Our task is to find the biaxial strain in the (001) plane that brings the volume per atom of MnFeNiPt (Pmmm) to 13.176 Å³, within 0.009 Å³. Each trial is a calculation with PBE, run in VASP. The choice is restricted. Runs are possible at 0, +0.5, +1 and +1.5 %, and not at values in between.

The first run, at 0 %, gives 13.101 Å³.

Here the result is too low. Since stretching a crystal usually gives it more volume, we can tell where to look rather than guess. The next run uses +0.5 %, and it yields 13.150 Å³.

A straight line through the last two runs reaches the target at about +0.77 %. The nearest available setting is +1 %, which gives 13.196 Å³.

The settings +0.5 % and +1 % are neighbours, and the target of 13.176 Å³ lies between their results. Neither result is within the tolerance, though. The closest is +1 %, with 13.196 Å³. A straight line between the two results reaches the target at about +0.78 %.